### Finding the pressure that gives SiGeSn2 (P-4m2) a chosen density

For SiGeSn2 (P-4m2), we look for the pressure at which the density comes to 4.876 g/cm³, within 0.020 g/cm³. Each run is a calculation with PBE+D3 in VASP 6.6.1. Calculations are available only at the following settings: 0, 1.5, 3, 4.5 and 6 GPa.

The first run, at 4.5 GPa, gives 5.260 g/cm³.

The value so far is too high. Since pressure raises the density, the next setting should lie on the side this indicates, so we try 3 GPa. It gives 5.149 g/cm³.

A linear estimate from the last two runs puts the target at about -0.7 GPa. The nearest setting we can use is 0 GPa, and it gives 4.888 g/cm³.

The search therefore ends after three runs, since the result is within the tolerance.